This section searches 12 crystals that contain ruthenium for an elastic constant C33 of 202.9 GPa within 20.0 GPa, calculating one candidate after another with MACE-MPA-0 in MACE.

The table lists the volume per atom of each candidate as obtained in earlier calculations.

```
candidate            volume per atom (Å³)
HfRu2PbO6 (P4/mmm)                   12.2
Ni2Ru5Si2Ge2 (P3m1)                  13.7
Ta5Nb2Ru7 (P4/mmm)                   16.2
Co2PtRuSi8 (P4/mmm)                  14.2
KLaRu2Se6 (P4/mmm)                   23.7
Al6Cu2Ru (I4/mmm)                    16.5
TiRuMo2N4 (P3m1)                      9.8
Ta3AlRu2 (P4/mmm)                    16.4
Nb2NiRuSi2 (R-3m)                    16.0
CdAu2Ru2Ge (P-6m2)                   16.4
TiAl2Ru3 (P4/mmm)                    13.9
ZrRuMo4N6 (P3m1)                     10.3
```

The choice is guided by earlier results for crystals that contain ruthenium, in which a larger volume per atom was mostly accompanied by a lower elastic constant C33.

Starting with KLaRu2Se6, the calculated elastic constant C33 is 139.6 GPa.

Since the value lies below the target, Al6Cu2Ru is chosen for its smaller volume per atom of 16.5 Å³. It yields 143.0 GPa.

The result falls short of the target. The next candidate has a smaller volume per atom: Nb2NiRuSi2 (16.0 Å³), giving 204.1 GPa.

The target of 202.9 GPa is met by Nb2NiRuSi2, at 204.1 GPa, after three runs.